Goal: a formation energy of -0.87 eV/atom, within 0.01 eV/atom, among 8 crystals of space group P-6m2 that contain sulfur. Method LDA, program SIESTA, one crystal per run. Volume per atom for each candidate, from earlier calculations:

| candidate | volume per atom (Å³) |
|---|---|
| NbReS4 | 17.23 |
| TaReS4 | 17.28 |
| Mo3SnS8 | 17.90 |
| WMoSe2S2 | 18.29 |
| NbSnS4 | 19.36 |
| Ti2NbMoS8 | 17.57 |
| VReS4 | 15.73 |
| GaAuS2 | 21.85 |

Among crystals of space group P-6m2 that contain sulfur, those with a larger volume per atom have mostly had a higher formation energy in earlier results, so the search uses volume per atom as a guide.

Start with GaAuS2: -0.17 eV/atom.

Above target, so smaller volume per atom next: Mo3SnS8, volume per atom 17.90 Å³, gives -0.87 eV/atom.

That meets the target of -0.87 eV/atom, so this crystal is the one looked for. Stopped after two runs.